Goal: find which of 13 crystals of space group P6_3/mmc has a density of 2.7 g/cm³, within 0.4 g/cm³. Candidates are calculated one at a time with PBEsol+D3(BJ) in VASP. The candidates and their known mean atomic masses are listed below.

| candidate | mean atomic mass (u) |
|---|---|
| Tc | 97.00 |
| Re | 186.21 |
| WSe2 | 113.93 |
| Fe2Ge | 61.44 |
| Ti2AlC | 33.68 |
| Rh | 102.91 |
| Li | 6.94 |
| Ni2Si | 48.49 |
| MoTe2 | 117.05 |
| MoS2 | 53.36 |
| Ag | 107.87 |
| Na3Bi | 69.49 |
| TaS2 | 81.69 |

The choice is guided by earlier results for crystals of space group P6_3/mmc: there, a higher mean atomic mass mostly means a higher density.

The first calculation, for Rh, gives 12.9 g/cm³. Too high. We move to a lower mean atomic mass and take Li (6.94 u), which gives 0.6 g/cm³. Linear estimate from the last two results: mean atomic mass about 23.33 u. Nearest remaining: Ti2AlC, with 33.68 u, giving 4.2 g/cm³. With all three runs done, the search has not reached its target of 2.7 g/cm³. The mean atomic mass sought should fall between 6.94 u and 33.68 u, as the results and the search rule indicate, but the untried candidates all lie outside that range. The closest value, 4.2 g/cm³, belongs to Ti2AlC.